In this example we ask which of 9 crystals that contain scandium has a formation energy of -0.5209 eV/atom, within 0.0500 eV/atom. The formation energy is calculated for one candidate at a time, using PET-OMAD-S in UPET 0.3.1. We start from earlier calculations, which provide the volume per atom of each candidate. The following table summarizes them.

| candidate | structure | volume per atom (Å³) |
|---|---|---|
| Sc3Al2N5 | R-3m | 10.00 |
| MgScGe | P6_3/mmc | 18.53 |
| YSc2AlN4 | Cccm | 11.40 |
| ScPt3 | Cu3Au type | 15.41 |
| Sc5AlN6 | C2/m | 10.70 |
| LaSc3N4 | Pm-3m | 13.15 |
| Sc2GaAg | P4/mmm | 18.84 |
| ScGaBN3 | P3m1 | 10.47 |
| YSc2GaN4 | I4/mmm | 11.66 |

For crystals that contain scandium, earlier results suggest a simple rule: where the volume per atom is larger, the formation energy is mostly higher as well. We let this rule guide the search.

A first calculation is made for Sc3Al2N5. The result is -1.7471 eV/atom. We are below the target, so we look for a larger volume per atom. The choice falls on MgScGe, with 18.53 Å³, which gives -0.4947 eV/atom. With this result we have found the crystal we were looking for, and no further candidates need to be examined.